Looking through crystals with the Heusler structure for a given minimum optical phonon frequency

Among 12 crystals with the Heusler structure, which one reaches a minimum optical phonon frequency of 111 cm⁻¹ within 6 cm⁻¹? The minimum optical phonon frequency is calculated for a single candidate at a time, using PBEsol in GPAW 26.7.0.

The table below gives the mean nearest-neighbour distance for each candidate, as obtained in earlier calculations.

```
candidate  mean nearest-neighbour distance (Å)
CsNa2As                                   3.32
LiAgPd2                                   2.68
CrBe2Co                                   2.30
AgPd2Ru                                   2.70
LiGaAg2                                   2.71
MnAlAu2                                   2.73
TiFe2Sn                                   2.58
LuTlCu2                                   2.81
GaCo2Re                                   2.52
CdAg2Au                                   2.83
InFeCo2                                   2.55
NiPt2Ru                                   2.62
```

Earlier results for crystals with the Heusler structure show that those with a larger mean nearest-neighbour distance mostly have a lower minimum optical phonon frequency, and we use this to guide the choice.

CsNa2As goes first, with a minimum optical phonon frequency of 62 cm⁻¹. That is too low, so next comes a crystal with a smaller mean nearest-neighbour distance: CdAg2Au, whose mean nearest-neighbour distance is 2.83 Å. It gives 101 cm⁻¹. A straight line through the last two results puts the target at a mean nearest-neighbour distance of about 2.70 Å. Of the candidates left, AgPd2Ru comes nearest (2.70 Å), and it gives 139 cm⁻¹. From the last two results, a straight line reaches the target at a mean nearest-neighbour distance of about 2.80 Å. We take LuTlCu2 (2.81 Å), the nearest remaining candidate, and get 110 cm⁻¹. LuTlCu2 meets the target with 110 cm⁻¹, after four runs.